Finding a crystal with a given shear modulus among crystals that contain tantalum

The task is to find, among 13 crystals that contain tantalum, a crystal whose shear modulus is 164 GPa. A deviation of 6 GPa is allowed. The calculations use PET-OMAD-S in UPET, one crystal after another.

Earlier calculations give the volume per atom of each candidate. They are listed below.

```
candidate   structure  volume per atom (Å³)
TaAsP            P2/c                16.635
Ta5VN6             Cm                10.902
TaNbIr6         Fm-3m                14.635
Ta5MoN6          Pmm2                10.510
TaNb2P3        I4/mmm                16.020
Zr2HfTa3N6      P-62m                10.960
Ta3Nb            Cmmm                17.645
ZrTiTa2Si4         Pm                15.379
TaRuWMo         F-43m                15.433
Ti2TaVMo2        Imm2                15.961
HfTi2TaSi8         Pm                14.556
Ta5WC6           Cmmm                10.831
TaW2MoP4           Cm                14.478
```

Earlier results for crystals that contain tantalum show that those with a larger volume per atom mostly have a lower shear modulus. We use this to choose the next candidate.

1. The search begins with TaNbIr6, which gives 198 GPa.
2. The result lies above the target. So we turn to TaNb2P3, which has a larger volume per atom of 16.020 Å³. Its value is 49 GPa.
3. The result lies below the target. So we turn to ZrTiTa2Si4, which has a smaller volume per atom of 15.379 Å³. Its value is 100 GPa.

Summary of the search. Lower bound on the volume per atom: 14.635 Å³. Upper bound: 15.379 Å³. Both bounds follow from the results so far and the search rule. Untried candidates in this range: none. Closest result: TaNbIr6, with 198 GPa.